### Finding a crystal with a wanted minimum direct gap among crystals that contain carbon

The question was which of 10 crystals that contain carbon has a minimum direct gap of 0.9 eV, within 0.2 eV. The minimum direct gap had to be calculated with HSE06 in VASP for one candidate at a time. All structures had first been relaxed with r2SCAN, and the calculations were made on those. Below is the mean atomic mass of every candidate, which did not need to be calculated:

| candidate | structure | mean atomic mass (u) |
|---|---|---|
| GeC2O6 | C222 | 21.4 |
| Si3GeC2 | Cc | 30.2 |
| Si4GeC5 | P3m1 | 24.5 |
| TiC3O8 | C2 | 17.7 |
| CaCO3 | R-3c | 20.0 |
| LiAlC | half-Heusler | 15.3 |
| MgAl2C2 | P-3m1 | 20.5 |
| CaAl2C2 | P-3m1 | 23.6 |
| Al2CO | I-42d | 20.5 |
| ScAl3C3 | P6_3/mmc | 23.1 |

To choose the next candidate, I relied on earlier results for crystals that contain carbon: those with a higher mean atomic mass mostly show a smaller minimum direct gap.

1. The first candidate was ScAl3C3, for which the minimum direct gap came out as 2.3 eV.
2. As the value was too high, I moved to Si4GeC5, whose mean atomic mass of 24.5 u is higher. It gave 4.0 eV.
3. The result for Si4GeC5 moved away from the target, against the rule of thumb, so the mean atomic mass is evidently not all that counts. I continued the search nonetheless. As the value was too high, I moved to Si3GeC2, whose mean atomic mass of 30.2 u is higher. It gave 0.8 eV.

This is the crystal sought. The search took three runs in total.